This run series determines the share of Cl replaced by Br at which the density of NaCl (rock salt) reaches 2.326 g/cm³, within 0.060 g/cm³. Each run is a PBEsol calculation in Quantum ESPRESSO. Runs are possible only at the following settings: 0, 25, 50, 75 and 100 %.

The starting setting is 50 %. The calculated value there is 2.768 g/cm³.

The result lies above the target. The direction of change is not yet known. The next run, at 25 %, gives 2.493 g/cm³.

The linear estimate through the two latest points is 10 %. Rounded to an available setting, this is 0 %. The calculation there gives 2.198 g/cm³.

Between 0 % and 25 % there is no further setting to try. The target of 2.326 g/cm³ falls between their two results, but both miss the tolerance. The best available setting is 0 %, which gives 2.198 g/cm³. A linear estimate puts the target at roughly 11 %.